To find which of 12 films with (001) faces has an electron affinity of 2.0 eV within 0.1 eV, calculations with PBEsol in GPAW were carried out candidate by candidate. The following table gives the band gap of the candidates, taken from earlier calculations.

| candidate | crystal structure | film | band gap (eV) |
|---|---|---|---|
| CsI(001) | rock salt | 7.6 Å | 4.0 |
| SiO2(001) | rutile | 8.0 Å | 2.6 |
| Sc2InN3(001) | Immm | 9.6 Å | 0.7 |
| Na3PS4(001) | I-43m | 13.8 Å | 2.4 |
| RbBr(001) | – | 10 Å, Rb at the surface | 4.3 |
| BaLa2ZrO6(001) | P2_1/c | 12.0 Å | 2.7 |
| YN(001) | rock salt | 4.9 Å | 0.5 |
| CsSbO2(001) | C2/c | 9.4 Å | 2.4 |
| Os3Te2Se4(001) | – | 9 Å, Te at the surface | 0.2 |
| SrZrO3(001) | Pnma | 5.8 Å | 3.4 |
| KSbO2(001) | C2/c | 9.2 Å | 1.9 |
| TiCu4S4(001) | I-42m | 15.7 Å | 0.9 |

In the search, use was made of the tendency, seen in earlier results for films with (001) faces, of a larger band gap to go mostly with a smaller electron affinity.

The calculation for Os3Te2Se4(001), taken first, gave 4.4 eV.

Too high a result led to the choice of a crystal with a larger band gap, namely SrZrO3(001) (3.4 eV), which yielded 2.0 eV.

This crystal is thus the one that was looked for, and no further candidates were calculated.